Here the aim is to adjust the biaxial strain in the (10-10) plane until the mean nearest-neighbour distance of Ru3Re (P6_3/mmc) comes within 0.002 Å of 2.662 Å. Each run is a calculation with PBEsol in VASP 6.6.1. In the present case, a calculation can be run at 0, +0.75, +1.5 and +2.25 % only.

A first calculation is made at 0 %. The result is 2.649 Å.

Our result is too low, and we use what is known to decide the next step. As stretching a crystal usually moves its atoms apart, the appropriate setting is +0.75 %. With it we obtain 2.662 Å.

The result meets the target of 2.662 Å within the tolerance, and no further runs are needed.